## Finding the strain along [100] under uniaxial stress at which MgSiO3 (Cmcm) reaches a target band gap

We look for the strain along [100] under uniaxial stress at which MgSiO3 (Cmcm) has a band gap of 5.6 eV. A difference of 0.1 eV is allowed. The runs use r2SCAN in VASP. The choice is limited to -1.2, 0, +1.2 and +2.4 %. A run at a setting in between is not possible.

We start at 0 %. The result is 6.0 eV. The value is too high. We do not yet know the direction, so a second run is made at +1.2 %. The result is 5.8 eV. We draw a straight line through the last two results. It meets the target near +2.4 %. We run at +2.4 %, the closest setting, and get 5.6 eV. This meets the target. The search is over after three runs.